The biaxial strain in the (0001) plane that gives CoCu (P3m1) a chosen density

For CoCu (P3m1), the density depends on biaxial strain in the (0001) plane. The aim is a value of 8.83 g/cm³, within 0.01 g/cm³. The calculations are done with MEAM in LAMMPS 22 Jul 2025. The settings at which a calculation may be performed are restricted to -1.5, -0.75, 0, +0.75 and +1.5 %.

At -0.75 %, the first run yields 8.90 g/cm³.

So far the result was too high. It is known that stretching a crystal usually lowers its density. That pointed to 0 % as the next setting. The run gave 8.83 g/cm³.

The value is close enough to the target. No further runs are needed.